Selecting from crystals that contain scandium by volume per atom

We search among 11 crystals that contain scandium for one with a volume per atom of 19.147 Å³ within 0.700 Å³, computing one candidate at a time with r2SCAN in the unnamed code. The mean atomic mass is already known for every candidate. The table lists it:

```
candidate,mean atomic mass (u)
YScSn (I4/mmm),84.19
MgSc2HfO6 (R3),38.87
Na3Y2ScO6 (C2/m),32.31
ScGeBiTe4 (I-4m2),119.57
ScAlCu2O4 (P-3m1),32.88
Sc2Si (P6_3/mmc),39.33
ScSbO4 (I-4),38.45
Sc3InN4 (P4/mmm),38.21
Sc2BC2 (I4/mmm),24.95
ScHfTiCuO6 (R3),43.09
LaSc2S4Cl (P4/mmm),49.06
```

For crystals that contain scandium, earlier results link a higher mean atomic mass with a larger volume per atom in most cases. The next choice relies on this. The search opens with ScGeBiTe4. Its volume per atom is 31.771 Å³. This is too high, so we take a crystal with a lower mean atomic mass next: YScSn, whose mean atomic mass is 84.19 u. It gives 26.592 Å³. A straight line through the last two results puts the target at a mean atomic mass of about 33.33 u. Among the remaining candidates ScAlCu2O4 comes nearest (32.88 u), and it gives 11.307 Å³. The last two results define a line that meets the target at a mean atomic mass of roughly 59.20 u. We choose LaSc2S4Cl, with 49.06 u, and get 28.672 Å³. Drawing a straight line through the last two results, we expect the target at a mean atomic mass of about 40.18 u. The nearest candidate left is Sc2Si (39.33 u), which yields 18.993 Å³. This crystal is the one the search looks for, and the search ends after five runs.